# Matching a target formation energy within a set of crystals that contain aluminium

Here the aim was a formation energy of -2.322 eV/atom, within 0.100 eV/atom, among 16 crystals that contain aluminium. Each candidate was calculated in turn at the r2SCAN level in GPAW.

For each candidate, the table below lists the mean nearest-neighbour distance from earlier calculations.

| candidate | mean nearest-neighbour distance (Å) |
|---|---|
| SrAl2As2 (P6_3/mmc) | 2.66 |
| AlGaCu2Te2Se2 (C2) | 2.47 |
| AlAgSe2 (I-42d) | 2.47 |
| TiTaAl6 (C2/m) | 2.70 |
| Al5W3 (Pmmm) | 2.67 |
| Al4SbAsP2 (P-42m) | 2.44 |
| Al3GaSb2As2 (Pm) | 2.52 |
| Al3NiRh2 (P-3m1) | 2.54 |
| Al2InSbP2 (I-4m2) | 2.48 |
| GaAlAs2 (P3m1) | 2.46 |
| Al5Cd3 (P2/m) | 2.84 |
| TiAlCu2 (Heusler) | 2.59 |
| Al2AsP (P-6m2) | 2.56 |
| Al2CuAgTe4 (Aem2) | 2.60 |
| LuScAl2O6 (P2_1/c) | 1.85 |
| ScZn4AlO7 (P6_3/mmc) | 1.95 |

In earlier results for crystals that contain aluminium, those with a larger mean nearest-neighbour distance were mostly found to have a higher formation energy, and the candidates were selected accordingly.

We began with GaAlAs2, whose formation energy comes out as -0.536 eV/atom. Next, LuScAl2O6 was chosen for its smaller mean nearest-neighbour distance of 1.85 Å, since the previous value was too high. It yields -3.342 eV/atom. With the value below the target, we turned to ScZn4AlO7, whose mean nearest-neighbour distance is larger at 1.95 Å, giving -2.365 eV/atom. Accordingly, this is the crystal being sought, found after three runs.